The question was at which strain along [11-20] under uniaxial stress the uniaxial stress of InSe (P6_3/mmc) reaches 0.531 GPa, within 0.060 GPa. It was answered by calculations with r2SCAN+D4 in the unnamed code. The settings at which runs are possible are limited to -1, -0.5, +0.5 and +1 %.

First, a run at +0.5 % was made, giving 0.292 GPa. So far the value is too low. The next setting, +1 %, was picked on the side indicated by the fact that more stretching needs more tensile stress, and it gave 0.571 GPa. With this result the target of 0.531 GPa is reached within the tolerance, and the search was ended after two runs.